## Finding a crystal with a chosen volume per atom among crystals that contain magnesium

To find which of 10 crystals that contain magnesium has a volume per atom of 25.3 Å³ within 0.6 Å³, candidates are calculated one at a time with PBE in VASP. Already available for all candidates is the mean atomic mass, listed here:

```
candidate,structure,mean atomic mass (u)
Mg5CdTe5Se,P31m,79
Mg3FePt2,Fd-3m,86
Mg4ZnO5,C2/m,24
Mg6Zn5In,Imm2,49
Mg12NiSi4Ge,P-62m,30
MgZnCd2Te3Se,Pmm2,97
Li2Y2MgSn,P-6m2,56
MgSiP2,P3m1,29
MgFeSe2,Cm,60
MgTe,zinc blende,76
```

In earlier results for crystals that contain magnesium, mean atomic mass and volume per atom have mostly risen together, a higher mean atomic mass going with a larger volume per atom. This helps decide which candidate to try.

For the first candidate, Mg5CdTe5Se, the result is 33.4 Å³. Too high, so Li2Y2MgSn is tried next, with a lower mean atomic mass of 56 u. Its result is 24.4 Å³. A linear estimate places the target at a mean atomic mass of about 58 u. The nearest candidate still available is MgFeSe2, with 60 u, and its result is 25.0 Å³. This is the crystal the search was looking for, found after three runs.